A crystal with a shear modulus of 34.25 GPa within 3.00 GPa is sought among 9 crystals of two elements. The calculations, performed one candidate at a time, employ MACE-MPA-0 in MACE. Previously calculated values of the volume per atom are available for all candidates and are reported in the table that follows.

| candidate | structure | volume per atom (Å³) |
|---|---|---|
| NbMo3 | Pm-3n | 16.99 |
| CeB6 | Pm-3m | 9.98 |
| Al2Ru | Fddd | 13.83 |
| Ta6Cr7 | R-3m | 14.81 |
| Al4Rh | I4/m | 14.88 |
| Al3Co | P-3m1 | 14.05 |
| SrCa3 | Cu3Au type | 45.44 |
| Fe3Pt5 | Pm | 14.57 |
| GaN | rock salt | 9.69 |

The choice of the next candidate is informed by earlier results for crystals of two elements, in which the shear modulus tends to be lower where the volume per atom is larger. We begin with Fe3Pt5, for which the shear modulus comes out as 71.28 GPa. The result being too high, the search proceeds to Al4Rh, whose volume per atom of 14.88 Å³ is larger. It returns 33.74 GPa. This crystal is therefore the one sought, and the search ends after two runs.